# Looking for a crystal with a chosen band gap among single layers

I tried to identify which of 12 single layers has a band gap matching 1.30 eV within 0.07 eV. For this I ran SCAN calculations in VASP, one candidate at a time. Earlier calculations give the mean nearest-neighbour distance for every candidate. I list them below.

```
candidate      mean nearest-neighbour distance (Å)
MgGe3O4                                       1.99
BN                                            1.44
GaInSeS                                       2.50
Bi2S3                                         2.78
GaTe                                          2.54
BiSbTe2Se                                     2.99
HfPtSe4                                       2.55
BiSbTe2S                                      2.95
SnO                                           2.11
W3Se4S2                                       2.45
AlGaTl2Te2Se2                                 2.55
CaAl2S4                                       2.29
```

I chose the next candidate based on earlier results for single layers, where a larger mean nearest-neighbour distance usually comes with a smaller band gap.

1. For MgGe3O4, the first candidate, I got a band gap of 2.56 eV.
2. This was too high, so I chose a crystal with a larger mean nearest-neighbour distance next: W3Se4S2, whose mean nearest-neighbour distance is 2.45 Å. It gave 1.76 eV.
3. A linear estimate from the last two results pointed to a mean nearest-neighbour distance of about 2.71 Å. I picked Bi2S3, with 2.78 Å, as the closest remaining crystal and obtained 1.34 eV.

This crystal matches the target of 1.30 eV within the tolerance, which ended my search.